### Screening crystals of space group Cm for a given minimum direct gap

I looked for a crystal among 9 crystals of space group Cm with a minimum direct gap of 1.8 eV, within 0.1 eV, calculating the minimum direct gap for one candidate at a time with LAK in VASP. The crystal structures had been relaxed with rev-vdW-DF2 before these calculations.

Each candidate's mean atomic mass is known in advance, as shown in the table below.

```
candidate  mean atomic mass (u)
MgSn3O4                    55.6
B5SbN6                     21.7
InB5N6                     21.1
SrSn3O4                    63.5
CdSn3O4                    66.6
W3Se2S4                    93.1
GePb3O4                    94.8
AlB5N6                     13.8
ScB5N6                     15.3
```

Earlier results for crystals of space group Cm show that those with a higher mean atomic mass mostly have a smaller minimum direct gap. I used this to guide the choice of the next candidate. For the first candidate, InB5N6, the calculation gives 3.6 eV. To bring the result down, I turned to CdSn3O4, which has a higher mean atomic mass of 66.6 u. Its result is 1.3 eV. Linearly, the last two results suggest a mean atomic mass of roughly 56.7 u. The nearest remaining candidate, MgSn3O4 (55.6 u), gives 1.8 eV. The search therefore ends here, with this crystal as the one sought.